Calculations at the MACE-MPA-0 level in MACE 0.3.16 are used here to find, one by one, which of 10 crystals of the NiAs type has a maximum zone-centre phonon frequency without LO shift of 225.57 cm⁻¹, within 9.00 cm⁻¹. From earlier calculations, volume per atom is already known for each candidate:

```
candidate,volume per atom (Å³)
TaS,15.5
CoTe,17.7
NiP,12.6
ZrSe,20.1
RhB,10.2
NiBi,19.9
TiCu,16.7
NiSb,17.7
KI,47.0
NiAs,14.6
```

Guiding the choice is a rule from earlier results for crystals of the NiAs type: as volume per atom rises, maximum zone-centre phonon frequency without LO shift mostly falls.

The first candidate is TaS, with a maximum zone-centre phonon frequency without LO shift of 398.86 cm⁻¹.

Since the result is above the target, KI is chosen next for its larger volume per atom of 47.0 Å³. Its result is 129.11 cm⁻¹.

Since the result is too low, ZrSe is chosen next for its smaller volume per atom of 20.1 Å³, and it gives 226.48 cm⁻¹.

Being within the tolerance, this crystal concludes the search.